Runs with PBE in VASP search for the pressure that brings the density of MnCuO2 (P4/mmm) to 6.205 g/cm³, within 0.020 g/cm³. The available settings are 0, 1.5, 3, 4.5 and 6 GPa, and nothing in between can be run.

Run one: 0 GPa, giving 5.934 g/cm³.

Because pressure raises the density, a value that is too low calls for a move toward 1.5 GPa. There the result is 6.033 g/cm³.

The last two results, joined by a straight line, point to about 4.1 GPa. At 4.5 GPa, the closest setting, the value is 6.216 g/cm³.

Here the search ends, since the result is within the tolerance.

All runs described above are listed below in the order they were made.

```
pressure (GPa)  density (g/cm³)
0                         5.934
1.5                       6.033
4.5                       6.216
```